I want to know at which biaxial strain in the (0001) plane the density of AlAg (WC type) comes to 6.83 g/cm³, within 0.01 g/cm³. To find out, I run PBEsol calculations in GPAW. The settings at which I am able to carry out runs are 0, +0.8, +1.6 and +2.4 %.

I begin at 0 %, which gives 6.90 g/cm³.

My result is too high at this point. Since stretching a crystal usually lowers its density, the next setting should be +1.6 %. It gives 6.76 g/cm³.

From the last two runs, a straight line suggests about +0.80 %. I take +0.8 %, the nearest available setting, which gives 6.83 g/cm³.

That is close enough to the target of 6.83 g/cm³, and I stop after three runs.